**Mean nearest-neighbour distance of NbAl3 (I4/mmm) as a function of biaxial strain in the (001) plane**

At which biaxial strain in the (001) plane does the mean nearest-neighbour distance of NbAl3 (I4/mmm) reach 2.731 Å, within 0.003 Å? Calculations with MS2 in VASP 6.6.1 answer this. The available settings are limited to 0, +0.75, +1.5 and +2.25 %.

The first run, at 0 %, gives 2.709 Å. So far the value was too low. The next setting, +1.5 %, lies on the side indicated by the fact that stretching a crystal usually moves its atoms apart. Its result was 2.750 Å. A linear estimate points to roughly +0.80 %, so the next run is at the nearest setting, +0.75 %. It gives 2.730 Å. The target of 2.731 Å is met within the tolerance, and the search is complete.

The following table gives every run described above, in order of execution.

```
strain (%),mean nearest-neighbour distance (Å)
0,2.709
1.5,2.750
0.75,2.730
```